Sought: the share of Se replaced by Te at which Ga2SeS (single layer) has a band gap of 1.44 eV, within 0.07 eV. Calculations with vdW-DF in SIESTA. Crystal structures relaxed with LDA before these calculations. Calculations can be run at 0, 25, 50, 75 and 100 % and at no other settings.

Run 1 at 25 %: 2.22 eV. The result is too high, but a single run does not give the direction. At 0 %: 2.65 eV. By a straight line through the last two runs, the target lies at about 70 %. Run at 75 %, the nearest available: 1.48 eV. Done: 75 %, 1.48 eV, after three runs.